# Screening crystals that contain tin for a target band gap

Goal: a band gap of 0.429 eV, within 0.090 eV, among 9 crystals that contain tin. Candidates are run singly with PBEsol in VASP 6.6.1. All structures had been relaxed with PBE before these calculations.

The table gives the known mean atomic mass of every candidate.

```
candidate   structure  mean atomic mass (u)
MgSnO2           Pmm2                    44
NiRe2Sn          Ama2                   137
HfSnPb2O6      P4/mmm                    81
HfSi2SnO8       I-4m2                    40
GeSn2Te2Se       P3m1                   107
MgSnO3            R32                    38
GeSn2C           P3m1                    81
SnGeSiC          Pmm2                    58
Al2SnPbO6          R3                    48
```

For crystals that contain tin, earlier results link a higher mean atomic mass to a smaller band gap in most cases. This trend guides which candidate comes next.

Candidate one, HfSi2SnO8, yields 2.531 eV.

The result is above target. Next is HfSnPb2O6, with a higher mean atomic mass of 81 u, giving 2.216 eV.

NiRe2Sn follows, chosen for its higher mean atomic mass of 137 u. Result: 0.000 eV.

The result is below target. Next is GeSn2Te2Se, with a lower mean atomic mass of 107 u, giving 0.377 eV.

This is close enough to 0.429 eV. The crystal sought has been found after four runs.